### Search for the strain along [001] under uniaxial stress that gives WMo2N3 (C2/m) a target density

The question is at which strain along [001] under uniaxial stress the density of WMo2N3 (C2/m) reaches 11.115 g/cm³, within 0.010 g/cm³. Calculations with SevenNet-0 in SevenNet 0.13.0 answer it. Calculations can be performed at -2.4, -1.2, 0, +1.2 and +2.4 % and at no other setting.

At 0 %, the first run gives 11.262 g/cm³. The current value is too high. It is known that stretching a crystal usually lowers its density. The next setting is chosen on that basis. The run uses +2.4 %. It gives 11.115 g/cm³. The condition is fulfilled. No further runs are needed.